Which biaxial strain in the (001) plane gives Sr2TiO4 (I4/mmm) a minimum direct gap of 2.180 eV? We accept any result within 0.007 eV. To find out, we run PBEsol calculations in Quantum ESPRESSO 7.5. Only the following settings can be chosen for a run: -3, -2, -1 and 0 %.

First we try -2 %. We obtain 2.229 eV.

The result is above the target. We do not yet know the direction to move. We try -3 % and get 2.280 eV.

Draw a straight line through the last two runs. It reaches the target at about -1.0 %. The nearest available setting is -1 %, which gives 2.184 eV.

This value lies within the tolerance. The search ends after three runs.